## Finding a chosen volume per atom among crystals of three elements

Using UPET with PET-OMat-S, the volume per atom is calculated for one of 11 crystals of three elements after another, until one comes within 0.400 Å³ of 21.791 Å³.

The table below gives the known mean atomic mass for each candidate.

| candidate | mean atomic mass (u) |
|---|---|
| CeNiAs (P6_3/mmc) | 91.25 |
| SnSiO4 (P2_1) | 35.13 |
| LaPd2As2 (P4/mmm) | 100.32 |
| B3Sb2As (Imm2) | 58.48 |
| TaRu3Si2 (P4/mmm) | 90.05 |
| ZnCd5Se6 (P3m1) | 91.77 |
| Ru2B3C (Pmn2_1) | 41.10 |
| Li4NCl (R-3m) | 12.87 |
| GaInN2 (P-4m2) | 53.14 |
| Mg3CdO4 (Cm) | 31.17 |
| Sc7GaN8 (R-3m) | 31.03 |

Among crystals of three elements, a higher mean atomic mass has mostly gone with a larger volume per atom in earlier results. That is a useful guide for picking the next candidate.

1. The search starts with Ru2B3C, which gives 8.808 Å³.
2. The value falls short, so the search turns to ZnCd5Se6, whose mean atomic mass is higher at 91.77 u. Its result is 28.837 Å³.
3. That is above the target. Next comes GaInN2, with a lower mean atomic mass of 53.14 u, and it gives 13.813 Å³.
4. A linear estimate from the last two results points to a mean atomic mass of about 73.65 u. B3Sb2As, at 58.48 u, is the nearest of those left, and its result is 16.834 Å³.
5. To bring the value up, a crystal with a higher mean atomic mass is needed. CeNiAs, with a mean atomic mass of 91.25 u, gives 19.165 Å³.

After five runs, the search ends without a match. The results so far and the rule that guided the search point to a mean atomic mass between 91.25 u and 91.77 u, but none of the untried candidates falls in that range. The closest result was that of CeNiAs, at 19.165 Å³.